The question is this. Which of 14 crystals of two elements has a maximum zone-centre phonon frequency without LO shift of 1600.0 cm⁻¹, within 80.0 cm⁻¹? The maximum zone-centre phonon frequency without LO shift is calculated for one candidate at a time, with HSE06+D3 in VASP. The table below gives the mean nearest-neighbour distance of each candidate, taken from earlier calculations.

```json
[
  {"candidate": "CS2", "structure": "P4_2/mnm", "mean nearest-neighbour distance (Å)": 1.5412},
  {"candidate": "HgF", "structure": "I4/mmm", "mean nearest-neighbour distance (Å)": 2.1426},
  {"candidate": "WS2", "structure": "P6_3/mmc", "mean nearest-neighbour distance (Å)": 2.3909},
  {"candidate": "CO2", "structure": "Pa-3", "mean nearest-neighbour distance (Å)": 1.1620},
  {"candidate": "CO2", "structure": "Pbcn", "mean nearest-neighbour distance (Å)": 1.1622},
  {"candidate": "Te2C", "structure": "P4_2/mnm", "mean nearest-neighbour distance (Å)": 1.8960},
  {"candidate": "SN", "structure": "P2_1/c", "mean nearest-neighbour distance (Å)": 1.6227},
  {"candidate": "Sb2S3", "structure": "Pnma", "mean nearest-neighbour distance (Å)": 2.4852},
  {"candidate": "GaS", "structure": "P6_3/mmc", "mean nearest-neighbour distance (Å)": 2.3270},
  {"candidate": "MoSe2", "structure": "P6_3/mmc", "mean nearest-neighbour distance (Å)": 2.5057},
  {"candidate": "CO2", "structure": "Pnma", "mean nearest-neighbour distance (Å)": 1.1625},
  {"candidate": "InSe", "structure": "P-6m2", "mean nearest-neighbour distance (Å)": 2.6396},
  {"candidate": "SiS2", "structure": "P2_1/c", "mean nearest-neighbour distance (Å)": 2.1229},
  {"candidate": "SnS2", "structure": "CdI2 type", "mean nearest-neighbour distance (Å)": 2.5572}
]
```

Earlier results suggest a rule that holds for crystals of two elements. Where the mean nearest-neighbour distance is larger, the maximum zone-centre phonon frequency without LO shift is mostly lower. We follow this rule in choosing candidates. The first candidate is GaS. Its maximum zone-centre phonon frequency without LO shift comes out as 369.9 cm⁻¹. The value is too low. A smaller mean nearest-neighbour distance is called for, so SN comes next (1.6227 Å). The result is 1005.9 cm⁻¹. The result lies below the target. We therefore turn to a crystal with a smaller mean nearest-neighbour distance: CO2 (Pnma), at 1.1625 Å. Its value is 2479.1 cm⁻¹. A straight line through the last two results puts the target at a mean nearest-neighbour distance of about 1.4371 Å. Of the remaining candidates, CS2 comes nearest, at 1.5412 Å. It gives 1553.0 cm⁻¹. This is the crystal we were looking for.